A search among crystals that contain silver for a chosen longitudinal speed of sound

Calculations in SIESTA with PBEsol give the longitudinal speed of sound of one candidate at a time. The search covers 13 crystals that contain silver. The target is 4.0 km/s, within 0.1 km/s. Earlier calculations give the volume per atom of each candidate. The table lists them.

| candidate | structure | volume per atom (Å³) |
|---|---|---|
| LaMg2Ag | Heusler | 22.9 |
| TaNbAg2O6 | R-3 | 11.9 |
| Cs2YAgF6 | Fm-3m | 19.2 |
| CuAg | P4/mmm | 14.1 |
| K3AgBr4 | Pm-3m | 31.3 |
| TiAlAg | P3m1 | 16.3 |
| Cs2YAgCl6 | Fm-3m | 29.5 |
| AgInTe2 | P-4m2 | 33.7 |
| TlAgGeF6 | F-43m | 17.2 |
| AgInTe2 | R-3m | 26.3 |
| AgPd3 | Cmmm | 15.0 |
| NiAg5Sn2 | Pmm2 | 17.4 |
| AlCuAg | Imm2 | 14.2 |

We can use a trend here. Earlier results for crystals that contain silver show that the longitudinal speed of sound is mostly lower where the volume per atom is larger. This points to the next candidate. The search begins with AgPd3. It gives 4.6 km/s. Above target, so the search turns to a larger volume per atom. Cs2YAgF6 has 19.2 Å³ and gives 3.6 km/s. By a straight line through the last two points, the target needs a volume per atom near 17.5 Å³. NiAg5Sn2 is closest, at 17.4 Å³, and gives 3.9 km/s. Close enough. This is the crystal with a result near 4.0 km/s, and no more candidates are needed.